The biaxial strain in the (001) plane at which the mean nearest-neighbour distance of WMoS4 (Pm) reaches 2.401 Å within 0.001 Å is sought. It is determined by PBE+D3(BJ) calculations with VASP 6.6.1. Results can be obtained at 0, +0.75, +1.5 and +2.25 % and at no intermediate or additional settings.

The calculation at +0.75 % yields 2.406 Å. It is known that stretching a crystal usually moves its atoms apart. With the current value too high, 0 % was therefore chosen next, and 2.401 Å was obtained. This result lies within the tolerance of the target value, so no further runs were made.